Which of 10 films with (11-20) faces reaches an ionisation energy of 4.97 eV within 0.07 eV? We answer this by calculating each candidate in turn with PBEsol in VASP. A relaxation with r2SCAN precedes these calculations and fixes the structures. The following table collects the band gap of the candidates, taken from earlier calculations.

```
candidate          crystal structure             film  band gap (eV)
Rb2PtC2(11-20)                 P-3m1           11.0 Å          0.810
MgO(11-20)                  wurtzite            5.0 Å          2.767
LiTaO3(11-20)                    R3c            5.2 Å          3.924
MgCdSe2(11-20)                   R3m           10.8 Å          1.801
CdSiSbN(11-20)                  P3m1            3.9 Å          1.643
PbSbAsO6(11-20)                 P312            7.8 Å          2.601
Y2ScAlO6(11-20)                P-6m2            7.1 Å          3.209
Ga2SbAs(11-20)                  P3m1           10.6 Å          0.782
Ge2SnTe2Se(11-20)               P3m1            8.4 Å          0.742
Si5Sn(11-20)                    P3m1  8.0 Å, H-capped          1.087
```

Earlier work on films with (11-20) faces shows the ionisation energy mostly rising together with the band gap, so candidates with a larger band gap are expected to have a higher ionisation energy.

The search starts with Y2ScAlO6(11-20) and yields 5.12 eV.

Too high. The next candidate, MgO(11-20), has a smaller band gap (2.767 eV) and yields 5.35 eV.

MgO(11-20) breaks the rule of thumb, since its result moves away from the target. Other factors besides the band gap matter, so the search continues. Since the value lies above the target, we choose a smaller band gap and calculate MgCdSe2(11-20) (1.801 eV), which gives 5.92 eV.

The result for MgCdSe2(11-20) moves away from the target, against the rule of thumb, so the band gap is not all that counts. The search goes on. Since the value lies above the target, we choose a smaller band gap and calculate Si5Sn(11-20) (1.087 eV), which gives 4.66 eV.

A linear estimate from the last two results suggests a band gap of about 1.263 eV. Among those left, CdSiSbN(11-20) is closest with 1.643 eV. Its result is 4.95 eV.

It is the crystal the search is after, so no further candidate is checked.